Which of the crystals of three elements had the minimum direct gap we wanted

Among 9 crystals of three elements, we looked for a crystal whose minimum direct gap came to 1.238 eV, to within 0.100 eV, running PBEsol in GPAW for one candidate at a time. Earlier calculations had already given us the volume per atom of all the candidates. They are listed here.

\begin{tabular}{lrr}
\hline
candidate & structure & volume per atom (Å³) \\
\hline
Mg5TeS4 & I4/m & 19.077 \\
RbBiSe2 & R-3m & 31.308 \\
ZrSiO4 & F-43m & 23.383 \\
Zr3SiO8 & P2/m & 11.468 \\
Li6ZnCl8 & Fm-3m & 17.547 \\
LuTaO4 & P2/c & 11.777 \\
Sr2ZrO4 & I4/mmm & 15.205 \\
K5AgSe3 & P-62m & 35.484 \\
Sc2Ge2O7 & Fd-3m & 10.121 \\
\hline
\end{tabular}

Among crystals of three elements, earlier results showed a larger volume per atom mostly going with a smaller minimum direct gap, and that guided which candidate we picked.

First up was ZrSiO4. Its minimum direct gap was 5.027 eV.

The value was too high. Next came K5AgSe3, a crystal with a larger volume per atom (35.484 Å³), and it gave 1.116 eV.

To bring the value up, the next pick had a smaller volume per atom. It was RbBiSe2, whose volume per atom was 31.308 Å³, and the result was 1.404 eV.

The search came up empty. What we had computed, together with the rule behind the search, put the wanted volume per atom between 31.308 Å³ and 35.484 Å³. When we went through the candidates not yet tried, none of them had a volume per atom in that interval. Our closest result was 1.116 eV, for K5AgSe3.